**Setting the change in volume per atom of C (diamond) through the pressure**

Calculations with PBEsol, carried out in VASP 6.6.1, are used to find the pressure at which C (diamond) has a change in volume per atom of -2.23 %, to within 0.10 %. At settings other than 3, 6, 9 and 12 GPa, no runs could be done.

Starting at 6 GPa, one obtains -1.29 %. The value lies above the target. To establish the direction of change, a further run is made at 12 GPa, which yields -2.51 %.

Between 6 GPa and 12 GPa the result passes the target. A run at the intermediate setting 9 GPa gives -1.91 %. No available setting meets the tolerance. The target of -2.23 % lies between the results for the neighbouring settings 9 GPa and 12 GPa, of which 12 GPa comes closer, at -2.51 %. A straight line through the two results reaches the target near 10.6 GPa.